# Films with (110) faces screened for a target band gap

Task: among 16 films with (110) faces, find one with a band gap of 2.90 eV ± 0.20 eV. Candidates are calculated one by one with r2SCAN in the unnamed code.

From earlier calculations, the mean nearest-neighbour distance is available for every candidate. These values are tabulated below.

| candidate | crystal structure | film | mean nearest-neighbour distance (Å) |
|---|---|---|---|
| CdSe(110) | zinc blende | 8.8 Å | 2.6012 |
| Cs3AlF6(110) | Fm-3m | 6.5 Å | 2.1354 |
| TaCrO4(110) | I4_1md | 9.3 Å | 1.9013 |
| Th3LaZn2(110) | Fmm2 | 7.3 Å | 2.9905 |
| Hf4CuAu(110) | – | 9 Å, Cu at the surface | 2.7557 |
| Ti2AlGa(110) | Pmmm | 6.9 Å | 2.7521 |
| Sc2Ta2GaAs(110) | F222 | 9.1 Å | 2.7281 |
| LuVO4(110) | I4_1/amd | 7.5 Å | 1.7930 |
| Al2NiCu(110) | P4/mmm | 4.1 Å | 2.4617 |
| GaAlP2(110) | Pmc2_1 | 10.0 Å | 2.3145 |
| SrGeF6(110) | Fm-3m | 8.9 Å | 1.8678 |
| CdPb4Te5(110) | I4/m | 21.2 Å | 3.0423 |
| TaBO4(110) | I4_1/amd | 13.2 Å | 1.5675 |
| Sc2PtIr(110) | P4/mmm | 4.5 Å | 2.6570 |
| NiCuAgSn(110) | F-43m | 6.7 Å | 2.6137 |
| MgZn4O5(110) | I4/mmm | 4.3 Å | 2.1091 |

The selection was guided by earlier results for films with (110) faces, according to which those with a larger mean nearest-neighbour distance mostly have a smaller band gap.

Starting with TaBO4(110), a band gap of 3.81 eV is obtained.

Too high. Next is LuVO4(110), whose mean nearest-neighbour distance is larger (1.7930 Å). Result: 3.02 eV.

With this result the search ends, since this crystal is the one being looked for.